For LaGdCuO4 (I4mm), the task is to tune the biaxial strain in the (001) plane until the mean nearest-neighbour distance is 2.195 Å, within 0.002 Å. Each setting is calculated with MACE-MPA-0 in MACE. The calculations can be done at -1.5, -0.75, 0, +0.75 and +1.5 % and at no other settings.

The first run, at 0 %, gives 2.175 Å.

Our current value was too low. Physics helps here: stretching a crystal usually moves its atoms apart. That fixes the side of the next setting, +0.75 %, and the run there gave 2.185 Å.

A linear estimate from the two most recent runs gives about +1.50 %. The nearest available setting is +1.5 %, which yields 2.196 Å.

This lies close enough to the target value of 2.195 Å, so no further runs are needed.